Out of 13 crystals that contain calcium, one with a volume per atom of 11.7 Å³ is wanted, within 0.6 Å³. The volume per atom of each candidate is calculated separately, with LDA in Quantum ESPRESSO. Each candidate's mean atomic mass is already available and is shown in the table below.

| candidate | structure | mean atomic mass (u) |
|---|---|---|
| CaAu2Se4 | I4_1/a | 107 |
| Sr2CaF6 | P-3m1 | 37 |
| CaNi2 | cubic Laves | 52 |
| Ca2PI | R-3m | 60 |
| CaCd2P2 | P-3m1 | 65 |
| Ca2TiNbO6 | P4/mmm | 32 |
| BaCaVO4 | I4mm | 42 |
| Sr3Ca2O5 | C2/m | 42 |
| CaPd2 | cubic Laves | 84 |
| Ca4P2O | I4/mmm | 34 |
| SrCaAsBr | P4/mmm | 71 |
| Ca3W2O9 | R-3c | 45 |
| CaZrAl2O6 | P4/mmm | 28 |

In earlier results for crystals that contain calcium, the mean atomic mass and the volume per atom mostly rise together, so that a higher mean atomic mass tends to mean a larger volume per atom. The candidates are picked with this in mind.

1. First, BaCaVO4 is calculated, giving 12.8 Å³.
2. This is too high, so the next candidate has a lower mean atomic mass: Sr2CaF6, whose mean atomic mass is 37 u. It gives 14.3 Å³.
3. With Sr2CaF6, the value moved away from the target despite the rule of thumb, so the mean atomic mass is not the whole story. The search carries on from here. Since the value is too high, the next choice is Ca2TiNbO6, with a lower mean atomic mass of 32 u. The result is 11.7 Å³.

With 11.7 Å³, Ca2TiNbO6 meets the target of 11.7 Å³. This took three runs.